This section determines the strain along [001] under uniaxial stress for which the band gap of Be4CdTe5 (I-4m2) is 1.688 eV within 0.007 eV. All runs use PBEsol in the unnamed plane-wave code. Runs are available at -1.6, -0.8, 0, +0.8 and +1.6 % and at no intermediate or further settings.

At -0.8 %, the first calculation gives 1.607 eV. The result is too low. A second run at -1.6 % is needed to see the direction of the change and gives 1.575 eV.

A linear estimate based on the last two runs gives +1.22 %. This is rounded to the nearest available setting, +1.6 %, which gives 1.705 eV. The results at -0.8 % and +1.6 % enclose the target. A run at +0.8 %, which lies between these settings, gives 1.672 eV. The search ends without a setting that fits. Between +0.8 % and +1.6 %, two neighbouring settings, the result passes 1.688 eV, yet neither is close enough. The best is +0.8 % at 1.672 eV. Interpolating linearly gives about +1.19 % for the target.